## Searching among crystals of space group Pm for a crystal with a given effective hole mass

The task is to pick from 10 crystals of space group Pm one whose effective hole mass is 0.58 mₑ, to within 0.06 mₑ. I run PBEsol calculations in VASP 6.6.1 for one candidate after another. Here is the band gap of each candidate as known from earlier calculations.

```json
[
  {"candidate": "Si5SnC6", "band gap (eV)": 0.81},
  {"candidate": "Cd3HgSeS3", "band gap (eV)": 0.36},
  {"candidate": "Zn3HgSeS3", "band gap (eV)": 0.61},
  {"candidate": "Al3GaSb3As", "band gap (eV)": 0.47},
  {"candidate": "CdSiH2O4", "band gap (eV)": 2.22},
  {"candidate": "Al3GaInAs5", "band gap (eV)": 0.75},
  {"candidate": "Ga7BP8", "band gap (eV)": 0.92},
  {"candidate": "HfSiSn2O8", "band gap (eV)": 1.90},
  {"candidate": "MgSnSe2", "band gap (eV)": 0.93},
  {"candidate": "Sc3Al3GaBN8", "band gap (eV)": 2.38}
]
```

In earlier results for crystals of space group Pm, the effective hole mass is mostly larger when the band gap is larger. This tells me which candidate to try.

I begin with Al3GaSb3As and get an effective hole mass of 0.18 mₑ. To bring the value up I need a larger band gap, so I calculate MgSnSe2 (0.93 eV) and find 0.55 mₑ. With this I have found the crystal for the target of 0.58 mₑ after two runs.